Calculations with r2SCAN in VASP are used to find the biaxial strain in the (0001) plane that brings the density of ScZnInO4 (R3m) to 5.463 g/cm³, within 0.010 g/cm³. Calculations can be done at -2, -1, 0, +1 and +2 % and at no other setting.

At 0 %, the first run gives 5.402 g/cm³. It is known that stretching a crystal usually lowers its density. With the current value too low, the search continues at -1 %, which yields 5.467 g/cm³. This agrees with 5.463 g/cm³ to within the tolerance, and the search is complete.